Using SevenNet-l3i5+D3(BJ) in SevenNet, we searched for the strain along [0001] under uniaxial stress that brings the density of GaAlN2 (P3m1) to 4.704 g/cm³, with a tolerance of 0.004 g/cm³. The calculations could only be carried out at -1, 0, +1 and +2 %, so the answer has to be read from these settings.

We began at 0 % and obtained 4.732 g/cm³. Since stretching a crystal usually lowers its density, and the value found so far was too high, the search shifted to +1 %, where the result was 4.704 g/cm³. That is close enough to the target of 4.704 g/cm³, and no further runs were needed.